Reaching a target mean nearest-neighbour distance in Ta3Nb5N8 (P3m1) by varying the biaxial strain in the (0001) plane

The question: at which biaxial strain in the (0001) plane does the mean nearest-neighbour distance of Ta3Nb5N8 (P3m1) reach 2.2222 Å, within 0.0008 Å? Calculations with MACE-MPA-0 in MACE 0.3.16 answer it. Only the settings -2.4, -1.6, -0.8 and 0 % are open to us.

The starting point is -0.8 %. There the value is 2.2165 Å. So far the value is too low. We know that stretching a crystal usually moves its atoms apart. The search therefore moves to 0 %. The result is 2.2222 Å. The target was 2.2222 Å. This result lies within the tolerance, so we stop after two runs.